Thickness of a hydrogen-capped film with (110) faces required for a given electron affinity in SiGe (zinc blende)

The search determines the thickness of a hydrogen-capped film with (110) faces at which the electron affinity of SiGe (zinc blende) reaches 2.831 eV to within 0.030 eV, using RPBE calculations in GPAW. The runs are restricted to 4, 6, 7.9 and 9.9 Å.

At 6 Å the result is 3.110 eV.

As the value is too high and the trend unknown, a second run at 9.9 Å yields 3.328 eV.

Reversing direction, the next run at 4 Å yields 2.812 eV.

This is within the tolerance of the target, and the search ends.